For TaSiSnC (Pmm2), the pressure is sought at which its change in volume per atom comes to -5.18 %, within 0.20 %, by means of PBEsol calculations performed with VASP. Calculations are available only at 2.5, 5, 7.5 and 10 GPa, so the answer can be given only in terms of these settings.

The search begins at 5 GPa, where the calculation yields -3.57 %. This value is above the target, and to find out which way to proceed a second run is made at 7.5 GPa, which gives -5.13 %. The result is thus within the tolerance, which concludes the search after two runs.